The goal is to find, among 15 crystals that contain lanthanum, one with a bulk modulus of 81 GPa to within 3 GPa. We compute the bulk modulus candidate by candidate, using PET-OMat-S in UPET 0.3.1.

We can write down the mean nearest-neighbour distance for each candidate, since earlier calculations already give it:

| candidate | mean nearest-neighbour distance (Å) |
|---|---|
| NaLaW2Se8 (I-4) | 2.475 |
| LaCo2Si (R-3m) | 2.488 |
| La3AlGe (Pm-3m) | 3.100 |
| LaScH4 (R-3m) | 2.150 |
| LaMnPb2 (I4/mmm) | 3.108 |
| La2Al3Fe (R-3m) | 2.961 |
| LaInN2 (P4/mmm) | 2.488 |
| LiLaCdSb2 (Pmmm) | 3.051 |
| NaLaBiI (P4/mmm) | 3.311 |
| La6AlSb (P4/mmm) | 3.522 |
| La6In2CN (Fm-3m) | 2.808 |
| BaLaNi2S6 (Fm-3m) | 2.492 |
| LaCeB8C4 (I4/mmm) | 1.768 |
| LaAg (CsCl type) | 3.321 |
| LaMn4Ga8 (I4/mmm) | 2.665 |

So for crystals that contain lanthanum, earlier results say the mean nearest-neighbour distance and the bulk modulus mostly move in opposite directions. A larger mean nearest-neighbour distance tends to mean a lower bulk modulus, and we pick on that basis.

1. First up is LaAg, at 48 GPa.
2. Below the target. Next is La2Al3Fe, whose mean nearest-neighbour distance is smaller at 2.961 Å, giving 71 GPa.
3. Taking a straight line through the last two results, the target lands at a mean nearest-neighbour distance near 2.804 Å, so we try La6In2CN, at 2.808 Å, and get 59 GPa.
4. That didn't go as expected. With La6In2CN we landed further from the target, so clearly the mean nearest-neighbour distance isn't all that matters. To bring the value up, the next candidate has a smaller mean nearest-neighbour distance: BaLaNi2S6 (2.492 Å). It returns 83 GPa.

This is the crystal that meets 81 GPa, and we stop.